The aim is to find the biaxial strain in the (001) plane at which Ba2SrTi3O9 (Amm2) has a volume per atom of 12.874 Å³ to within 0.010 Å³. Each run is a SevenNet-l3i5 calculation in SevenNet. No settings other than -1.5, -1, -0.5 and 0 % can be run.

A first calculation at 0 % returns 13.141 Å³. The search moves to -1 %, because the value is too high and stretching a crystal usually gives it more volume. The result there is 12.956 Å³. The last two runs, joined by a straight line, point to about -1.44 %. At -1.5 %, the nearest setting available, the result is 12.867 Å³. The tolerance is met, and the search concludes.

The runs, in the order in which they were made:

| strain (%) | volume per atom (Å³) |
|---|---|
| 0 | 13.141 |
| -1 | 12.956 |
| -1.5 | 12.867 |